Minimum direct gap across crystals of two elements

The question is which of 14 crystals of two elements has a minimum direct gap of 4.15 eV, within 0.10 eV. I calculated the minimum direct gap for one candidate at a time, with PBEsol in the unnamed plane-wave code.

Each candidate's formation energy is known from earlier calculations, as follows:

\begin{tabular}{lr}
\hline
candidate & formation energy (eV/atom) \\
\hline
CsCl (CsCl type) & -2.014 \\
GeO2 (P6\_322) & -1.613 \\
Si5Ge3 (P-43m) & 0.012 \\
ZnP2 (Pna2\_1) & -0.247 \\
ZrO2 (I4\_1/amd) & -3.472 \\
ZrS2 (Pca2\_1) & -1.546 \\
InP (R-3m) & -0.110 \\
Bi2Se3 (Pnma) & -0.361 \\
WSe3 (P4/ncc) & -0.054 \\
CuI (zinc blende) & -0.275 \\
Si7Ge3 (R3m) & 0.011 \\
ZrO2 (P4\_2/nmc) & -3.498 \\
GaN (wurtzite) & -0.588 \\
Al2S3 (R-3c) & -1.113 \\
\hline
\end{tabular}

I went by a trend seen in earlier results for crystals of two elements. Those with a higher formation energy mostly have a smaller minimum direct gap. The first candidate is ZrS2. Its minimum direct gap comes out as 1.11 eV. The value is too low. Next came ZrO2 (P4_2/nmc), with a lower formation energy of -3.498 eV/atom. That gives 4.12 eV. That matches the target of 4.15 eV. The search ends with this crystal, after two runs.